The biaxial strain in the (001) plane at which the mean nearest-neighbour distance of WSi2 (I4/mmm) reaches 2.5859 Å, within 0.0010 Å, is sought. It is determined by calculations with PBEsol in Quantum ESPRESSO. No settings other than 0, +1, +2 and +3 % are available for runs.

The first run, at 0 %, gives 2.5939 Å. At the outermost setting used in the first run, the value came out too high, which leaves only the settings on one side. Of these, +2 % is taken next and gives 2.5759 Å.

On a straight line through the last two results the target lies near +0.9 %. This is approximated by +1 %, which gives 2.5855 Å. The tolerance is met, and no further runs are needed. In all, three runs were made.